How the shear strain between [100] and [001] controls the mean nearest-neighbour distance of Ti2CuSb3 (P-4m2)

The task is to find the shear strain between [100] and [001] at which Ti2CuSb3 (P-4m2) has a mean nearest-neighbour distance of 2.748 Å, to within 0.001 Å, using calculations with PET-OMAD-S in UPET 0.3.1. The calculations in this exercise can only be run at the following settings: 0, +1.8, +3.6 and +5.4 %.

As a starting point we take 0 %, and the result is 2.756 Å. Since the first run already sat at an end of the range and came out too high, the search can only move the other way. +3.6 % gives 2.748 Å. That is close enough to the target of 2.748 Å, and the search stops after two runs.